Among 8 crystals that contain calcium, we look for an effective electron mass of 1.90 mₑ, allowing a tolerance of 0.03 mₑ. The effective electron mass is computed with PW91 in GPAW, one candidate at a time. The geometries were taken from a preceding relaxation with PBEsol.

The table below lists the band gap of the candidates, as obtained in earlier calculations.

```
candidate	band gap (eV)
Ca2Mg2OF6 (Pmmn)	4.79
Ca4SbAsSe (P3m1)	1.18
CaCO3 (R-3c)	5.12
CaPb3Te4 (Pm-3m)	0.86
CaZnCd2O4 (Amm2)	0.61
SrCaTi2O6 (P4mm)	1.89
Ca3PbTe4 (Pm-3m)	1.28
Sr3CaZn2N4 (Amm2)	0.87
```

Earlier results for crystals that contain calcium show that those with a larger band gap mostly have a larger effective electron mass. This tendency guides the choice among the candidates.

Starting with SrCaTi2O6, we obtain an effective electron mass of 0.61 mₑ. The result lies below the target. Moving to a larger band gap, we calculate CaCO3 (band gap 5.12 eV) and find 1.90 mₑ. This crystal matches the target of 1.90 mₑ within the tolerance and is the one that was looked for.